Screening crystals of space group P-42_1m by band gap on the k-point mesh

Our task is to find, among 12 crystals of space group P-42_1m, a crystal with a band gap on the k-point mesh of 1.72 eV, within 0.08 eV. Each candidate gets its own PBE+U calculation in VASP 6.6.1. Zero stands for any gap under 0.1 eV.

The table below collects the formation energy of each candidate, as earlier calculations give it.

```
candidate   formation energy (eV/atom)
K2CoP2O7                         -2.53
Ca2FeSi2O7                       -3.10
V2Ag2HgO7                        -1.48
LiFeNi2O4                        -1.32
K2V2MnO7                         -2.40
Sr2FeSn2O7                       -2.29
Sr2FeGe2O7                       -2.54
Ca2FeGe2O7                       -2.50
Ca2Co2SiO7                       -2.53
FeGe2Pb2O7                       -1.85
Sr2FeSi2O7                       -3.13
Cs2CoP2O7                        -2.49
```

If we look at earlier results for crystals of space group P-42_1m, a higher formation energy mostly comes with a smaller band gap on the k-point mesh. We choose the next candidate with that in mind.

First up is Sr2FeSi2O7. It comes out at 2.89 eV. Too high. We move to a higher formation energy and take K2V2MnO7, whose formation energy is -2.40 eV/atom. It gives 2.42 eV. The result is above the target, so we go for a higher formation energy. With FeGe2Pb2O7, at -1.85 eV/atom, we get 1.68 eV. This crystal meets 1.72 eV, and we need to look no further.